Tuning the change in volume per atom of Ni3Pt (Cu3Au type) by pressure

For Ni3Pt (Cu3Au type), the pressure that gives a change in volume per atom of -2.99 %, within 0.20 %, is sought with PBE calculations in VASP. Only the settings 2, 4, 6 and 8 GPa are available for runs.

The first run, at 6 GPa, gives -2.68 %. Too high so far. With a single run the direction is unknown, so 4 GPa is tried next: -1.84 %. Wrong direction. The next run, at 8 GPa on the other side, gives -3.49 %. Between the neighbouring settings 6 GPa and 8 GPa the result passes -2.99 %, yet neither result is within tolerance. Closest: 6 GPa, with -2.68 %. Interpolating linearly gives about 6.8 GPa.